The target is a maximum zone-centre phonon frequency without LO shift of 455 cm⁻¹, with a tolerance of 10 cm⁻¹, and the candidates are 10 crystals of space group Pm-3m that contain nitrogen. Their maximum zone-centre phonon frequency without LO shift is calculated individually with SevenNet-l3i5 in SevenNet.

The mean atomic mass of each candidate is already known and is listed in the following table.

| candidate | mean atomic mass (u) |
|---|---|
| Lu3InN | 130.7 |
| Ho3ScN4 | 74.5 |
| VCo3N | 48.3 |
| Hf3InN4 | 88.3 |
| VFe3N | 46.5 |
| Hf3CrN4 | 80.4 |
| La3InN | 109.1 |
| Ti4C3N | 30.2 |
| Ti3NbN4 | 36.6 |
| ZrHf3N4 | 85.3 |

Within crystals of space group Pm-3m that contain nitrogen, those with a higher mean atomic mass have in earlier results mostly shown a lower maximum zone-centre phonon frequency without LO shift. The next candidate is chosen with this in mind.

The search begins with Lu3InN. Its maximum zone-centre phonon frequency without LO shift is 322 cm⁻¹.

The value lies below the target. Choosing a lower mean atomic mass, the next candidate is La3InN at 109.1 u, giving 150 cm⁻¹.

Against the expected tendency, La3InN lies further from the target than the previous candidate. The mean atomic mass is thus not the only factor, and the search goes on. Being below the target, the result points to a crystal with a lower mean atomic mass. For Ti3NbN4, with 36.6 u, the calculation gives 541 cm⁻¹.

By a linear estimate, the target corresponds to a mean atomic mass of about 52.5 u. The candidate nearest to this, VCo3N at 48.3 u, yields 586 cm⁻¹.

The rule of thumb fails for VCo3N, whose result moved away from the target. Factors other than the mean atomic mass evidently contribute, and further candidates are examined. Being above the target, the result points to a crystal with a higher mean atomic mass. For Hf3CrN4, with 80.4 u, the calculation gives 449 cm⁻¹.

Since this crystal matches the target of 455 cm⁻¹, the search concludes with it.